Which biaxial strain in the (001) plane gives NiPdSiGe (Pm) the density we want?

At which biaxial strain in the (001) plane does the density of NiPdSiGe (Pm) reach 7.83 g/cm³, within 0.01 g/cm³? I answer this with PBEsol calculations in VASP. For this exercise, runs are possible at 0, +1.5, +3 and +4.5 % only.

My first run, at 0 %, gives 7.93 g/cm³. With the value too high, I look at what we know: stretching a crystal usually lowers its density. This points me to +3 %, and that run gives 7.73 g/cm³. The linear estimate from the last two runs is about +1.5 %. I use +1.5 %, the nearest available setting, which gives 7.83 g/cm³. Close enough: the search finishes here, after three runs in total.